**Matching a desired formation energy within crystals that contain zinc**

This study searches 11 crystals that contain zinc for a formation energy of -0.615 eV/atom within 0.090 eV/atom. Each candidate is evaluated in turn with PBEsol as implemented in GPAW. For each candidate, the mean nearest-neighbour distance is already available from earlier calculations and is reported below.

```
candidate             mean nearest-neighbour distance (Å)
ZnCrFeCo (F-43m)                                     2.50
NaZnP (half-Heusler)                                 2.62
Nb6ZnNi (Pm-3)                                       2.56
HfZn2GeO6 (R3)                                       1.94
Zn2CdHgS4 (P3m1)                                     2.38
Zn5Te4Se (Cm)                                        2.55
LaZn2 (P6/mmm)                                       2.83
Zn2PdPt (Cmcm)                                       2.63
ZrZnO3 (I4/mcm)                                      2.09
ZnCu2PbS4 (Pmn2_1)                                   2.32
Mn3Zn5Ag2 (P4/mmm)                                   2.63
```

Among crystals that contain zinc, previous calculations show that a larger mean nearest-neighbour distance generally accompanies a higher formation energy. The selection is informed by this correlation. We begin with HfZn2GeO6, for which the formation energy is -2.125 eV/atom. As this falls short of the target, a crystal with a larger mean nearest-neighbour distance is chosen next: Zn2CdHgS4, with 2.38 Å, which gives -0.595 eV/atom. This crystal thus satisfies the target, and the search ends after two runs in total.